# Search over biaxial strain in the (10-10) plane for a set minimum optical phonon frequency of NaZr2BiO6 (R3)

Target: a minimum optical phonon frequency of 94.5 cm⁻¹ for NaZr2BiO6 (R3), within 0.9 cm⁻¹. To get there, the biaxial strain in the (10-10) plane is changed and each run is calculated in the unnamed plane-wave code with r2SCAN. The available settings are -2, -1, 0, +1 and +2 %, and no others can be run.

Beginning with 0 %, the value comes out at 107.3 cm⁻¹. Since the value is too high and the trend is unknown, a test run follows at +2 %: 95.0 cm⁻¹. That is within the tolerance of the target, so the search stops here.